## A computational search of films that contain zinc for a specified band gap

Which of 10 films that contain zinc has a band gap of 2.39 eV, within 0.08 eV? We calculate the band gap one candidate at a time with PBEsol in GPAW 26.7.0.

For each candidate, the mean nearest-neighbour distance is known from earlier calculations and is listed below.

| candidate | crystal structure | film | mean nearest-neighbour distance (Å) |
|---|---|---|---|
| Zn2HgSe3(100) | Imm2 | 6.1 Å | 2.43 |
| ZnCdTeSe(11-20) | R3m | 4.3 Å | 2.47 |
| Zn3TeS2(10-10) | – | 10 Å, Te at the surface | 2.34 |
| TiZn3(111) | Cu3Au type | 8.9 Å | 2.62 |
| Ba3Zn6Bi2As4(101) | – | 12 Å, Bi at the surface | 2.70 |
| Zn2SeS(100) | Pmn2_1 | 7.8 Å | 2.30 |
| KZnBi(100) | P4/nmm | 11.8 Å | 2.99 |
| Sr3Zn2S5(001) | – | 15 Å, Zn at the surface | 2.66 |
| ZnCd4Se3S2(100) | Imm2 | 8.3 Å | 2.44 |
| ZnCuTe2(11-20) | P3m1 | 8.3 Å | 2.51 |

The choice of the next candidate follows a trend seen in earlier results for films that contain zinc: a larger mean nearest-neighbour distance mostly accompanies a smaller band gap. For ZnCuTe2(11-20), the first candidate, the band gap comes out as 0.00 eV. This is too low, so a crystal with a smaller mean nearest-neighbour distance follows: Zn2SeS(100), with 2.30 Å. It gives 2.42 eV. The search concludes with this crystal, which matches the target.